Choice of pressure for a required Drude plasma energy in Zr2Ni (I4/mcm)

Task: find the pressure at which the Drude plasma energy of Zr2Ni (I4/mcm) reaches 3.68 eV, within 0.01 eV. Calculations use PBEsol in VASP 6.6.1. We can run at 0, 1.5, 3 and 6 GPa and at no other setting.

First run, at 0 GPa: 3.46 eV. Run one was made at an extreme setting and came out too low. That leaves settings on one side only. 1.5 GPa is next, with a result of 3.54 eV.

By a straight line through the last two results, the target lies at about 4.1 GPa. Closest setting: 3 GPa. It gives 3.59 eV. The last two points, joined by a straight line, hit the target near 5.7 GPa. Next run: 6 GPa. Result: 3.68 eV. The result is close enough to 3.68 eV. The search ends here, after four runs.